Locating a required Debye temperature among crystals of space group P2_13

The question is which of 8 crystals of space group P2_13 reaches a Debye temperature of 624.20 K to within 20.00 K. Candidates are calculated one after another with PET-OMat-S in UPET 0.3.1.

Earlier calculations give the following values of mean nearest-neighbour distance for the candidates.

```
candidate,mean nearest-neighbour distance (Å)
AlPt,2.62
RhSi,2.50
RuSi,2.38
FeSi,2.27
AuSnSb,2.80
BaPtBi,2.91
CoSi,2.31
NiSi,2.36
```

Earlier results for crystals of space group P2_13 show that those with a larger mean nearest-neighbour distance mostly have a lower Debye temperature. This guides the choice of candidates.

First to be calculated is NiSi, with 375.25 K. This is too low, so a crystal with a smaller mean nearest-neighbour distance is taken next: FeSi, with 2.27 Å. It gives 692.94 K. A straight line through the last two results puts the target at a mean nearest-neighbour distance of about 2.29 Å. Of the remaining candidates, CoSi (2.31 Å) comes nearest, and it gives 625.34 K. This is the crystal that was sought, and the search ends.